**Finding the pressure that gives ZnGa2Ni (P-3m1) a target density**

The density of ZnGa2Ni (P-3m1) should come to 7.510 g/cm³, within 0.020 g/cm³. I search over the pressure, with AM05 in VASP. My choice is limited to 0, 2, 4 and 6 GPa.

I start at 0 GPa. It gives 7.086 g/cm³.

I need to correct a value that is too low. Given that pressure raises the density, the setting to try is 2 GPa. It yields 7.241 g/cm³.

Drawing a straight line through the last two results, I expect the target at about 5.5 GPa. At 6 GPa, the nearest setting, the result is 7.515 g/cm³.

This result is within the tolerance, so no further runs are needed.